The task is to find the biaxial strain in the (111) plane at which NbRh3 (Cu3Au type) has a Fermi velocity of 5.201 ×10⁵ m/s, to within 0.010 ×10⁵ m/s. Each run uses LDA in Elk. All calculations start from structures that had been relaxed with r2SCAN. Runs can only be done at -3, -2, -1 and 0 %. Nothing in between is available.

Starting at -3 %, the calculation returns 5.436 ×10⁵ m/s. With the first run at an extreme setting giving too high a value, there was only one way to go, and -1 % was run next, giving 5.299 ×10⁵ m/s.

The linear estimate from the last two runs puts the target near +0.4 %. We run at 0 %, the closest setting, and obtain 5.206 ×10⁵ m/s. The target of 5.201 ×10⁵ m/s is met within the tolerance, and the search finishes after three runs.

For reference, the runs are collected here in the order in which they were carried out.

\begin{tabular}{lr}
\hline
strain (\%) & mean Fermi velocity (×10⁵ m/s) \\
\hline
-3 & 5.436 \\
-1 & 5.299 \\
0 & 5.206 \\
\hline
\end{tabular}